The question was at which pressure the lattice parameter b of ScAlGa2N4 (Pm) would come to 3.2251 Å, with a tolerance of 0.0020 Å. Calculations with PBEsol in VASP were used to answer it. Runs were limited to 0, 2, 4 and 6 GPa, and the answer was sought among these settings only.

At 4 GPa, the first calculation gave 3.2151 Å.

The next setting followed from physics: pressure usually shortens the lattice parameters. As the value was too low, we ran 2 GPa, which gave 3.2261 Å.

With this result inside the tolerance, the search was complete after two runs.

An interpolation between the runs gave about 2.18 GPa as the setting for exactly 3.2251 Å.